### Finding the share of Nb replaced by Ta that gives Nb2Ge2BiSb (P4mm) the wanted lattice parameter c

For Nb2Ge2BiSb (P4mm), I look for the share of Nb replaced by Ta that brings the lattice parameter c to 8.241 Å, with a tolerance of 0.002 Å. Each run is a PBEsol calculation in GPAW 26.7.0. For this question, I am limited to 0, 25, 50, 75 and 100 %.

I start with a run at 50 % and obtain 8.248 Å. The value so far is too high, but I do not yet know which way to go. A second run at 100 % gives 8.219 Å. The runs at 50 % and 100 % bracket the target. A run at 75 %, in between, gives 8.237 Å. The search ends without a match. 50 % and 75 % are neighbouring settings whose results bracket 8.241 Å, yet both miss the tolerance. I report 75 % as the closest, at 8.237 Å, and a linear interpolation puts the target near 66 %.

The table below lists all the runs I have just described, in the order in which I made them.

\begin{tabular}{lr}
\hline
share replaced (\%) & c (Å) \\
\hline
50 & 8.248 \\
100 & 8.219 \\
75 & 8.237 \\
\hline
\end{tabular}